We want to find the strain along [001] under uniaxial stress at which the volume per atom of Al6CoRh3Ru2 (Pmmm) comes to 13.11 Å³, to within 0.01 Å³, using PBE calculations in the unnamed plane-wave code. We can run the calculation at -3, -2, -1 and 0 %, but not at settings between these values.

At 0 %, the starting point, the result is 13.23 Å³. Our current value was too high. Physics helps here: stretching a crystal usually gives it more volume. That fixes the side of the next setting, -2 %, and the run there gave 13.10 Å³. The value is within the tolerance, and we stopped the search at this point, after two runs in total.